Target: a volume per atom of 33.89 Å³ for Cd4Te3Se (P-43m), within 0.03 Å³. Setting varied: biaxial strain in the (001) plane. Method: r2SCAN in VASP. Keep in mind that the calculations are available at -1.6, -0.8, 0, +0.8 and +1.6 % and at no other settings.

The first run, at 0 %, gives 33.60 Å³. At this point the result is too low. It is known that stretching a crystal usually gives it more volume. Following that, the next run uses +1.6 %, and the value there is 33.90 Å³.

This falls inside the tolerance, so no further runs are needed. In total the search took two runs. By interpolation between the runs, the value would hit 33.89 Å³ exactly at roughly +1.547 %.